### The hunt for a set electron affinity among films with (10-10) faces

There are 9 films with (10-10) faces to choose from, and the target is an electron affinity of 3.85 eV, within 0.05 eV. Each candidate gets its own PBE+D3(BJ) calculation in VASP 6.6.1. The structures themselves come from an earlier relaxation with PBE. Earlier calculations already give the band gap of each candidate, as the table shows.

| candidate | crystal structure | film | band gap (eV) |
|---|---|---|---|
| AlN(10-10) | wurtzite | 10.8 Å | 2.6 |
| GaP(10-10) | wurtzite | 6.7 Å | 1.6 |
| AlAs(10-10) | wurtzite | 14.0 Å | 1.5 |
| Si5SnC6(10-10) | P31m | 14.3 Å | 1.7 |
| ZnO(10-10) | wurtzite | 5.7 Å | 1.3 |
| CdS(10-10) | wurtzite | 3.6 Å | 2.0 |
| SiC(10-10) | wurtzite | 16.1 Å, H-capped | 2.5 |
| MgZnO2(10-10) | R-3m | 4.4 Å | 0.9 |
| GaN(10-10) | wurtzite | 11.2 Å | 1.5 |

A useful pattern holds for films with (10-10) faces in earlier results: a larger band gap mostly comes with a smaller electron affinity. First up is GaN(10-10), with a result of 4.22 eV. Too high, then. Next is Si5SnC6(10-10), whose band gap of 1.7 eV is larger, and it yields 4.12 eV. A linear estimate aims at a band gap of about 2.2 eV, and CdS(10-10), at 2.0 eV, is the nearest candidate remaining. It gives 3.83 eV. This crystal fits, and the search ends here.